Here is how I found the strain along [1-100] under uniaxial stress at which AlGa2AsP2 (P3m1) has a mean nearest-neighbour distance of 2.4153 Å, to within 0.0007 Å. All runs were done with GFN1-xTB in tblite 0.8.0. I should add that I can only run the calculations at -2, -1, 0, +1 and +2 % and at nothing in between.

At 0 %, the first calculation came out at 2.4139 Å. Since the value was too low and stretching a crystal usually moves its atoms apart, the sensible next step was +1 %. It gave 2.4156 Å. Since this lies within the tolerance, the search was complete after two runs.